This search looked for a crystal among 9 films with (110) faces whose electron affinity was 3.55 eV to within 0.10 eV. Each candidate was calculated separately with r2SCAN in the unnamed plane-wave code.

For each candidate, band gap was available from earlier calculations and is shown here.

| candidate | crystal structure | film | band gap (eV) |
|---|---|---|---|
| Rb2K3Cl5(110) | – | 11 Å, Rb at the surface | 5.1 |
| ZnS(110) | zinc blende | 11.6 Å | 2.9 |
| NaH(110) | rock salt | 11.9 Å | 3.4 |
| WSnO4(110) | I4_1md | 4.8 Å | 3.8 |
| GaN(110) | zinc blende | 6.4 Å | 2.0 |
| CuCl(110) | zinc blende | 11.2 Å | 1.9 |
| Sc4InN5(110) | I4/mmm | 6.8 Å | 1.4 |
| HgZnTe2(110) | I-42d | 13.4 Å | 1.2 |
| TaCrO4(110) | I4_1md | 7.0 Å | 1.8 |

The choice was guided by earlier results for films with (110) faces: in most of them, a larger band gap came with a smaller electron affinity.

1. For the first candidate, TaCrO4(110), the calculated electron affinity was 5.08 eV.
2. The value was too high. The search moved to a larger band gap with NaH(110) (3.4 eV), which gave 0.91 eV.
3. A straight line through the last two results gave about 2.4 eV for the band gap at the target. The candidate left closest to this was GaN(110), at 2.0 eV, and it gave 3.98 eV.
4. To bring the value down toward the target, ZnS(110) was taken next for its larger band gap of 2.9 eV. The result was 3.41 eV.

Outcome of the search: no match. Following the results and the rule used to choose candidates, the band gap of the wanted crystal was expected to lie between 2.0 eV and 2.9 eV. No untried candidate was in that window. The closest value, 3.41 eV, came from ZnS(110).